**Finding the pressure that gives In2SbAs (P3m1) a chosen maximum zone-centre phonon frequency without LO shift**

Problem: find the pressure for which the calculated maximum zone-centre phonon frequency without LO shift of In2SbAs (P3m1) lies within 1.0 cm⁻¹ of 209.8 cm⁻¹. Method: optB88-vdW, in CP2K. Only the following settings are available for runs: 0, 1.5, 3 and 4.5 GPa.

The run at 0 GPa comes first and gives 192.7 cm⁻¹. An initial calculation at the limit of the range gave a value below the target. Only settings in one direction are therefore left, and 3 GPa follows with 210.5 cm⁻¹.

This result is close enough to the target of 209.8 cm⁻¹, and we stop here after two runs. Interpolated between the runs, the value would equal 209.8 cm⁻¹ at roughly 2.88 GPa.